Among 11 crystals that contain barium, we look for a mean nearest-neighbour distance of 2.086 Å within 0.040 Å, running MACE-MPA-0 calculations in MACE for one candidate at a time. We already know the mean atomic mass of all candidates, as the following table shows.

```json
[
  {"candidate": "Ba2ZrTe4 (I4/mmm)", "mean atomic mass (u)": 125.2},
  {"candidate": "Ba2Ti2SO5 (Pmm2)", "mean atomic mass (u)": 48.2},
  {"candidate": "Ba2TiMnSb4 (I-4m2)", "mean atomic mass (u)": 108.1},
  {"candidate": "Ba4ZnCu2HgO8 (I4/mmm)", "mean atomic mass (u)": 66.9},
  {"candidate": "Ba2HfTe4 (I4/mmm)", "mean atomic mass (u)": 137.7},
  {"candidate": "BaCaRu2O6 (P4/mmm)", "mean atomic mass (u)": 47.6},
  {"candidate": "Ba2PbP2 (P-4m2)", "mean atomic mass (u)": 108.8},
  {"candidate": "BaAu2O2 (I4_1/amd)", "mean atomic mass (u)": 112.7},
  {"candidate": "BaTiTeO2 (I4mm)", "mean atomic mass (u)": 69.0},
  {"candidate": "BaHfBi2O6 (R32)", "mean atomic mass (u)": 83.0},
  {"candidate": "Ba2ZnBiAs (Ima2)", "mean atomic mass (u)": 124.8}
]
```

Among crystals that contain barium, a higher mean atomic mass mostly goes with a larger mean nearest-neighbour distance, according to earlier results. The search uses this to pick candidates.

First we calculate Ba2TiMnSb4 and obtain 3.057 Å. Too high. We therefore turn to Ba2Ti2SO5, whose mean atomic mass is lower at 48.2 u, and obtain 2.108 Å. The result identifies this crystal as the one sought, which completes the search.